At what pressure does the isotopically pure lattice thermal conductivity at 300 K of ScAlN2 (P-4m2) reach 84.86 W/(m K), to within 0.09 W/(m K)? We answer this with calculations using PBEsol in Quantum ESPRESSO. The settings at which a run can be made are 0, 1.5, 3 and 4.5 GPa, and none besides.

Starting at 0 GPa, the result is 82.75 W/(m K). With the first run made at a limit of the range and its value too low, settings on only one side are left for consideration. 1.5 GPa is selected next. The result is 84.00 W/(m K). From a linear estimate, about 2.5 GPa should hit the target. The closest available setting is 3 GPa, and its result is 84.81 W/(m K). This is within the tolerance, so the search stops here.

The runs described above are listed in the table below, in the order in which they were carried out.

| pressure (GPa) | lattice thermal conductivity at 300 K, single isotopes (W/(m K)) |
|---|---|
| 0 | 82.75 |
| 1.5 | 84.00 |
| 3 | 84.81 |